Finding the biaxial strain in the (010) plane that gives Ag2AuSn (Pmm2) a target volume per atom

Aim: find the biaxial strain in the (010) plane at which Ag2AuSn (Pmm2) has a volume per atom of 19.081 Å³, within 0.030 Å³, using PBEsol in VASP. We can run at -1.6, -0.8, 0, +0.8 and +1.6 % only.

A first run at 0 % yields 18.813 Å³. Because stretching a crystal usually gives it more volume, a value that is too low points to +1.6 % as the next setting. It gives 19.090 Å³. With this result inside the tolerance, the search is complete.